**Screening of crystals of four elements for a target volume per atom**

Sought: a crystal, out of 14 crystals of four elements, whose volume per atom is within 0.500 Å³ of 11.204 Å³. Method: PBE. Program: Quantum ESPRESSO. One candidate per run.

Each candidate is listed with its mean atomic mass, which is already known.

```
candidate    structure  mean atomic mass (u)
LiLaTi2O6       P4/mmm                  33.8
MnCoNi3Pd3       P-4m2                  76.2
Hf2NiPtGe2       P-4m2                 126.0
Y2In3BN6            Cm                  51.4
Sr2ZrHfO6         Pmm2                  54.1
Al2Ga4As3P3       P3m1                  54.2
HfSi2SnO8        I-4m2                  40.1
LaFe2BiO6           R3                  55.6
BaSrHf2O6        Fm-3m                  67.8
La2AlPtSi2        Imm2                  92.7
Cs2BiSbO4           C2                  82.6
Ba2ZrTiO6         P4mm                  51.0
TiTl2AgF6        Fm-3m                  67.8
YNbSi2O8         I-4m2                  30.5
```

The selection uses a trend seen in earlier results for crystals of four elements: a higher mean atomic mass mostly comes with a larger volume per atom.

1. First, Hf2NiPtGe2 is calculated, giving 18.343 Å³.
2. The value is above the target. The next candidate, Cs2BiSbO4, has a lower mean atomic mass (82.6 u) and gives 25.679 Å³.
3. The result for Cs2BiSbO4 moved away from the target, against the rule of thumb. The mean atomic mass is therefore not all that counts. The search continues. Since the result exceeds the target, the search turns to LiLaTi2O6, whose mean atomic mass is lower, at 33.8 u. Its result is 11.793 Å³.
4. A straight line through the previous two results gives a mean atomic mass of about 31.7 u for the target. Next is YNbSi2O8 (30.5 u), the nearest remaining, with 11.292 Å³.

With a deviation from 11.204 Å³ inside the tolerance, this crystal is the one sought.